Target mean nearest-neighbour distance for MgZnO2 (P-4m2): a search over the biaxial strain in the (100) plane

I looked for the biaxial strain in the (100) plane at which the mean nearest-neighbour distance of MgZnO2 (P-4m2) reaches 1.9558 Å, within 0.0010 Å, by calculating it with PBEsol in VASP 6.6.1. Only -2, -1, 0, +1 and +2 % can be used as settings.

A first run at 0 % results in 1.9710 Å.

The value so far is too high. Since stretching a crystal usually moves its atoms apart, I moved to -2 %, which gave 1.9565 Å. This is within the tolerance of the target, so I stopped the search here.